## Which of the crystals that contain zirconium has the wanted effective hole mass

The task is to find, among 14 crystals that contain zirconium, a crystal with an effective hole mass of 0.61 mₑ, give or take 0.06 mₑ. We compute the candidates one by one with LDA in VASP. All crystal structures had been relaxed with PBEsol before these calculations.

The table lists the band gap of each candidate from earlier calculations.

```
candidate   structure  band gap (eV)
Zr3HfO8            Pm          4.213
ZrSiC2            R3m          0.922
BaZr2PbO6        Amm2          3.366
ZrHf3S8         I-42m          0.882
ZrSi4GeN8          Pm          2.548
BaSrZr2O6        Amm2          3.183
ZrTiPb2O6      P4/mmm          1.558
ZrHfSi2O8        Amm2          2.789
ZrGeO4         P2_1/c          2.533
Zr2HfSnO8        Amm2          2.905
ZrHf3Se8        I-42m          0.514
CaZrAl2O6         R32          3.723
BaSrZrTiO6       Pmmm          2.211
KLaZr2O6         Amm2          3.168
```

Earlier results show a trend for crystals that contain zirconium. A larger band gap usually comes with a larger effective hole mass. We choose candidates with this in mind. For KLaZr2O6, the first candidate, the effective hole mass is 1.37 mₑ. This is too high, so we pick a crystal with a smaller band gap: ZrTiPb2O6, at 1.558 eV. It gives 0.43 mₑ. A line through the last two points suggests a band gap of roughly 1.866 eV. Among those left, BaSrZrTiO6 is closest at 2.211 eV and gives 1.23 mₑ. Across three runs, the search did not reach its goal. The data and the guiding rule place the wanted band gap between 1.558 eV and 2.211 eV. There is no untried candidate in that interval. The nearest value was 0.43 mₑ, for ZrTiPb2O6.